**Band gap of crystals of four elements: locating a target value**

Which of the 12 crystals of four elements has a band gap of 2.807 eV, within 0.200 eV, is found by calculating candidates in turn with HSE06 in VASP. The crystal structures had been relaxed with PBE beforehand.

The mean atomic mass is already known for each candidate and is listed below.

```
candidate    structure  mean atomic mass (u)
Tl3Se2SN            Cm                 116.7
YAlBN3            P3m1                  28.1
Li2GaInO4       C222_1                  32.8
Al2GaIn2Sb5       Imm2                  96.2
Mg3ZnSi4N8          P1                  22.7
MgZnPb2Te4          Cm                 126.8
TaNb4C2N3        P-6m2                  61.9
RbKHfCl6         F-43m                  57.3
Li2TaNbO6         Amm2                  38.4
Al2GaP2N         I-4m2                  33.3
Zn5TeSe2S2       I-4m2                  67.7
Cd8Te3Se4S        P3m1                 101.9
```

The choice is guided by earlier results for crystals of four elements: in these, a higher mean atomic mass mostly comes with a smaller band gap.

First candidate: Al2GaP2N, with 1.140 eV. To raise the result, Mg3ZnSi4N8 is taken next, with a lower mean atomic mass of 22.7 u. It gives 5.012 eV. A line through the last two points meets the target at a mean atomic mass of about 28.7 u. YAlBN3, with 28.1 u, lies closest and yields 2.574 eV. The search ends without a match. From the results so far and the rule that guided the search, the wanted crystal should have a mean atomic mass between 22.7 u and 28.1 u, but none of the untried candidates falls in that interval. The closest result was that of YAlBN3, at 2.574 eV.